## Adjustment of the band gap of WS2 (single layer) by biaxial strain in its plane

The following runs, performed with PBE in CP2K, seek the biaxial strain in its plane that brings the band gap of WS2 (single layer) to 1.985 eV, with a tolerance of 0.020 eV. Calculations are available only at the following settings: -1, -0.5, 0, +0.5 and +1 %.

The first run, at 0 %, gives 1.830 eV.

This is below the target. Since a single run does not show which direction to take, a second run is made at -0.5 %. It gives 1.906 eV.

From the last two runs, a linear estimate puts the target at about -1.02 %. Of the settings available, -1 % lies closest, and there the result is 1.978 eV.

The deviation from the target is within the tolerance, and the search stops here.